The aim is to identify, among 13 crystals that contain lithium, one with a density of 3.3 g/cm³ (within 0.2 g/cm³), calculating candidates one after another with PBE in VASP. The table that follows gives the mean atomic mass of each candidate, known in advance.

```
candidate   structure  mean atomic mass (u)
LiFeSnO4        I-4m2                  35.1
LiO2             Pnnm                  13.0
LiNiO2           Imma                  24.4
Li7AuO4          R-3m                  25.8
LiAl2FeNi2         Pm                  39.0
Li6CdO4      P4_2/nmc                  19.8
LiMgHgPd        F-43m                  84.6
Li2ScVO4         P2/m                  21.7
LiPb            Fd-3m                 107.1
LiMgP            Pnma                  20.7
LiInTeSe         P3m1                  82.1
LiAgF3            R3c                  34.4
NaLiTaNbS6         R3                  49.6
```

Since, for crystals that contain lithium, a higher mean atomic mass has mostly been found together with a higher density, this trend served as a guide for the choice.

The search opens with Li2ScVO4, whose density comes out at 3.7 g/cm³. The value lies above the target. The search therefore moves to LiO2, whose mean atomic mass of 13.0 u is lower, and obtains 2.4 g/cm³. A straight line through the last two results puts the target at a mean atomic mass of about 19.0 u. Of the remaining candidates, Li6CdO4 comes nearest (19.8 u) and gives 3.3 g/cm³. This crystal is therefore the one sought, and the search ends here.